# Search among crystals that contain indium for a target volume per atom

The aim is to identify which of 12 crystals that contain indium has a volume per atom of 11.5 Å³ within 0.8 Å³. Candidates are calculated one after another with PET-OMat-S+D3(BJ) in UPET.

The candidates are listed below together with their mean atomic mass, which is known beforehand.

```
candidate,mean atomic mass (u)
Al3Ga2InN6 (P3m1),34.9
In6TeSe4S (Cm),97.0
GaIn4P5 (Cm),68.4
Ga4InSbAs4 (R3m),81.5
GaInN2 (Pmn2_1),53.1
InS (P6_3/mmc),73.4
AlGaIn2P4 (P-4m2),56.3
InAgCl4 (R-3m),60.7
Ga4InAs5 (Imm2),76.8
Al4In8SbAsP10 (Cm),63.9
YInTe2Cl2 (Pc),88.3
GaIn2Sb3 (P3m1),110.8
```

Among crystals that contain indium, earlier results show that the volume per atom is mostly larger where the mean atomic mass is higher. The candidates are chosen with this in mind.

The calculation of GaIn2Sb3 is carried out first and gives 33.0 Å³.

This result is above the target, so a crystal with a lower mean atomic mass is taken next: Al3Ga2InN6, whose mean atomic mass is 34.9 u. It gives 11.6 Å³.

The search ends here, since this crystal reaches the target of 11.5 Å³ within the tolerance after two runs.